I searched 13 crystals that contain titanium for one with an effective hole mass of 0.72 mₑ, allowing 0.06 mₑ either way. The effective hole mass of each candidate came from a separate GLLB-SC calculation in GPAW. For the crystal structures, a relaxation with another method, PBEsol, was done first. Here is the band gap of each candidate, taken from earlier calculations:

```
candidate,band gap (eV)
TiZnCdSe4 (I-4),1.55
TiO2 (P2_1/c),4.21
HfTiO4 (Pmc2_1),5.06
BaTi2PbO6 (Fm-3m),3.47
TiCoSb (half-Heusler),1.43
TiSnS4 (I-4),1.96
Ti3GeO8 (P2/m),3.56
TiPtGe (half-Heusler),1.47
LiTi2BiO6 (R3),4.29
ZrHfTi2O8 (Imm2),4.56
PbTiO3 (Amm2),3.28
HfTiSe2S2 (C2),2.47
TiSn3Se2S6 (Cm),0.81
```

For crystals that contain titanium, earlier results suggest a trend: the band gap and the effective hole mass tend to rise together, so those with a larger band gap mostly have a larger effective hole mass. This guides which one to pick.

The first candidate is HfTiO4, and its effective hole mass comes out at 4.52 mₑ. That is too high, so the next candidate should have a smaller band gap: TiSn3Se2S6, with a band gap of 0.81 eV. It gives 0.72 mₑ. That is close enough to 0.72 mₑ, so the search stops with this crystal.